Target: a band gap of 0.63 eV, within 0.03 eV, among 10 crystals of space group Pm. Each candidate is calculated in turn with LDA (VWN) in FLEUR MaX-R8.1. Relaxation of the crystal structures had been carried out with rev-vdW-DF2 beforehand. Already available for all candidates is the mean atomic mass, shown below.

```
candidate	mean atomic mass (u)
Ge2Sn2TeSe2S	88
Ge8Se7S	73
Ge7SnSe6S2	73
Mg2CdSnO4	43
Ge3PbSe3S	87
Hg3SnTeSe3	136
MgPbSeS	86
Ge2Sn2TeSe3	93
Pb4TeSeS2	137
Ge4Se3S	70
```

Among crystals of space group Pm, a higher mean atomic mass has mostly gone with a smaller band gap in earlier results, and the search uses this as a guide. Run 1: Ge2Sn2TeSe2S, with 0.40 eV. Since the result falls short, Ge4Se3S is chosen for its lower mean atomic mass of 70 u. Result: 0.70 eV. Next, Ge8Se7S, picked for its higher mean atomic mass of 73 u because the last value was too high. It returns 0.63 eV. That matches the target of 0.63 eV, and the search ends after three runs.